Goal: among 12 crystals that contain nickel, one with a Sommerfeld coefficient of 28.5 mJ/(K²·mol of atoms), within 0.2 mJ/(K²·mol of atoms). I run PBEsol+DMFT in w2dynamics on the candidates one after the other. Before these runs, the structures were relaxed with r2SCAN. DMFT describes the paramagnet at 600 K. I collected the maximum instantaneous d-shell moment of the candidates from earlier calculations:

| candidate | max. instantaneous moment of a d shell (μB) |
|---|---|
| NiPt3 (Cu3Au type) | 1.08 |
| TaNi3 (P6_3/mmc) | 1.04 |
| CoNi3 (Cu3Au type) | 1.80 |
| AlNiAg3 (Cm) | 1.02 |
| MgNiSb (half-Heusler) | 0.90 |
| InNi3Sn2 (P6/mmm) | 0.96 |
| AlNi2AgTe4 (I-42m) | 1.03 |
| SrNi2Ge2 (I4/mmm) | 0.98 |
| Al3NiCu2 (P-3m1) | 0.92 |
| Ni3AuSn2 (P6/mmm) | 0.97 |
| NiAuO2 (R-3m) | 1.76 |
| NiPt3Si4Ge4 (P4/mmm) | 0.98 |

Previous results for crystals that contain nickel link a larger maximum instantaneous d-shell moment with a larger Sommerfeld coefficient in most cases, and I choose the next candidate with that in mind.

1. Starting with AlNi2AgTe4, I get a Sommerfeld coefficient of 2.7 mJ/(K²·mol of atoms).
2. To bring the value up I chose CoNi3, whose maximum instantaneous d-shell moment of 1.80 μB is larger. Its result is 28.5 mJ/(K²·mol of atoms).

This is within tolerance, so the search ends here after two runs.